### Biaxial strain in the (0001) plane as a control of the effective hole mass in Ga2O3 (R-3c)

We determine the biaxial strain in the (0001) plane at which the effective hole mass of Ga2O3 (R-3c) reaches 1.37 mₑ, within 0.01 mₑ, using PBE calculations in VASP. Calculations are available only at -1, -0.5, 0, +0.5 and +1 %.

Starting at 0 %, we obtain 1.42 mₑ. With the value too high and only one point available, the direction is unclear. A second run at +1 % gives 1.52 mₑ.

The linear estimate from the last two runs places the target near -0.50 %. We run at -0.5 %, the closest available setting, and obtain 1.40 mₑ. A straight line through the last two runs reaches the target at about -0.87 %. The nearest available setting, -1 %, gives 1.37 mₑ. This value falls within the tolerance, and no further runs are needed.